**Target mean nearest-neighbour distance among crystals of four elements**

The aim is to find, among 15 crystals of four elements, a crystal whose mean nearest-neighbour distance is 1.9719 Å within 0.0400 Å. Each candidate is calculated in turn with PET-OMat-S+D3(BJ) in UPET 0.3.1. The mean atomic mass of each candidate is already known and is listed below.

\begin{tabular}{lrr}
\hline
candidate & structure & mean atomic mass (u) \\
\hline
In2CuAsTe2 & I-4m2 & 103.9 \\
Al2Ga2InSb5 & R3m & 91.7 \\
Ca2TiMn2O8 & C2/m & 28.1 \\
CdMoSiO6 & P312 & 36.9 \\
AlGa2In2P5 & Imm2 & 55.1 \\
Al2InBP4 & Pm & 37.9 \\
WMoSeS3 & Pm & 75.8 \\
In4TeSeS2 & P3m1 & 91.2 \\
Hf2TiVO8 & Cm & 48.6 \\
ScSb3Te4Se2 & Pm & 107.9 \\
Rb2LaAgCl6 & Fm-3m & 63.0 \\
Al4TeSe2S & R3m & 53.2 \\
SrZrAl2O6 & P4/mmm & 32.9 \\
BaSrZr2O6 & P4/mmm & 50.3 \\
Al2Ga4Se3S3 & Cm & 55.5 \\
\hline
\end{tabular}

Earlier results for crystals of four elements show that those with a higher mean atomic mass mostly have a larger mean nearest-neighbour distance. This guides the choice among the candidates.

Starting with In2CuAsTe2, the result is 2.6071 Å. The value lies above the target. The next choice is AlGa2In2P5, with a lower mean atomic mass of 55.1 u. It gives 2.4057 Å. Since the value is too high, Ca2TiMn2O8 is taken next for its lower mean atomic mass of 28.1 u. The result is 1.9732 Å. This crystal is the one that was sought. Its value matches the target of 1.9719 Å within the tolerance.